I want to find the biaxial strain in the (001) plane at which BeCl2 (Ibam) has a minimum direct gap of 7.418 eV, within 0.010 eV. For this I use r2SCAN+D3(BJ) in VASP 6.6.1. My calculations are limited to the following settings: 0, +1.2, +2.4 and +3.6 %.

Starting at 0 %, I find 7.323 eV. Since the first run sat at the edge of the range and fell short, I can only move in one direction. I take +2.4 % and obtain 7.514 eV. From a straight line through the two latest points I estimate about +1.2 %. So I run at +1.2 %, the nearest setting available, and find 7.421 eV. That meets the target 7.418 eV within the tolerance, and I stop.